The question is which of 10 crystals that contain hafnium has a formation energy of -2.799 eV/atom, within 0.100 eV/atom. The formation energy is calculated with PBE in SIESTA 5.4.2, one candidate at a time. The candidates and their known mean atomic mass are these:

```
candidate    structure  mean atomic mass (u)
Zr3Hf4Sn          Pmm2                 138.3
HfNbV2O8            P2                  41.8
HfSi2SnC2         Imm2                  62.9
Zr2HfSnO8         Pmm2                  50.6
HfSnO4          P2_1/c                  60.2
BaHf2SnO6       P4/mmm                  70.9
Hf4Ta3NbRe4       P2/m                 174.5
Mg2HfSnO6       P4/mmm                  44.2
HfTaC2            R-3m                  95.9
ZrHfCo4Ge4        Cmmm                  79.6
```

In crystals that contain hafnium, as earlier results show, the formation energy mostly rises with the mean atomic mass, being higher where the mean atomic mass is higher, and the choice follows this.

Starting with HfTaC2, the result is -0.905 eV/atom. Since the result lies above the target, the next candidate should have a lower mean atomic mass. The choice is HfNbV2O8 (41.8 u), giving -2.748 eV/atom. After two runs, HfNbV2O8 gives -2.748 eV/atom and so meets the target.